The task: find one of 10 crystals of three elements whose minimum direct gap is 6.46 eV, within 0.20 eV. We calculate candidates one by one with r2SCAN+D3(BJ)-ATM in the unnamed code.

We already know the volume per atom of every candidate from earlier calculations. Here they are.

| candidate | structure | volume per atom (Å³) |
|---|---|---|
| GaInS2 | R3m | 23.97 |
| GaCuSe2 | I-42d | 21.55 |
| Ca2Ge3O8 | C2/m | 11.55 |
| ZrTi3O8 | Cmmm | 10.94 |
| Li5NCl2 | R-3m | 13.21 |
| Ga2AsP | Pmn2_1 | 21.22 |
| ThSiO4 | I4_1/amd | 13.42 |
| HfSiO4 | I4_1/amd | 10.73 |
| BaCd2As2 | P-3m1 | 27.28 |
| YCuO2 | P6_3/mmc | 15.20 |

For crystals of three elements, earlier results link the two properties: when the volume per atom is larger, the minimum direct gap is mostly smaller. We choose candidates with this in mind.

We start with Li5NCl2. The result is 2.76 eV.

We need a higher value, so we move to a smaller volume per atom. HfSiO4 has 10.73 Å³ and gives 6.40 eV.

This is the crystal we are looking for, so the search ends.